Our task is to find, among 14 films that contain cobalt, a crystal whose density of states near the Fermi level equals 1.036 states/eV per atom within 0.030 states/eV per atom. Calculations with PBEsol in VASP are carried out for one candidate at a time.

Earlier calculations provide the mean nearest-neighbour distance for every candidate. These values are collected below.

| candidate | crystal structure | film | mean nearest-neighbour distance (Å) |
|---|---|---|---|
| CoSi2(111) | – | 12 Å, Si at the surface | 2.282 |
| CoSe(10-10) | NiAs type | 9.2 Å | 2.352 |
| FeCo4(100) | C2/m | 7.1 Å | 2.384 |
| Fe2CoNi(110) | Pmmm | 6.1 Å | 2.446 |
| CoP(100) | Pnma | 12.5 Å | 2.174 |
| FeCo3(111) | Cu3Au type | 6.0 Å | 2.436 |
| CoPtSiGe(100) | P2_1 | 4.8 Å | 2.361 |
| Co3PdPt2O6(010) | C2/m | 8.4 Å | 1.887 |
| CoNiO2(11-20) | R-3m | 8.3 Å | 1.805 |
| AlCo2Ir(010) | Immm | 4.1 Å | 2.410 |
| Fe2Co4Pd3(001) | – | 12 Å, Fe at the surface | 2.480 |
| Co2P(001) | Pnma | 9.8 Å | 2.170 |
| FeCo(110) | CsCl type | 15.8 Å | 2.399 |
| TiCoO3(0001) | R-3 | 18.4 Å | 1.892 |

For films that contain cobalt, earlier results indicate that the density of states near the Fermi level is mostly higher where the mean nearest-neighbour distance is larger. The choice of candidate is guided accordingly.

For FeCo3(111), the first candidate, the density of states near the Fermi level is found to be 0.939 states/eV per atom. The value lies below the target, which points to a crystal with a larger mean nearest-neighbour distance. For Fe2Co4Pd3(001), with 2.480 Å, the result is 1.241 states/eV per atom. A linear estimate from the last two results places the target near a mean nearest-neighbour distance of 2.450 Å. The closest remaining candidate is Fe2CoNi(110), with 2.446 Å. It yields 1.119 states/eV per atom. The closest result of the search was 1.119 states/eV per atom, obtained for Fe2CoNi(110). It does not complete the exercise, however. The rule applied throughout, combined with the results so far, confines the wanted mean nearest-neighbour distance to the interval from 2.436 Å to 2.446 Å, and no untried candidate has a value there. After three runs, the search is ended without a crystal being found.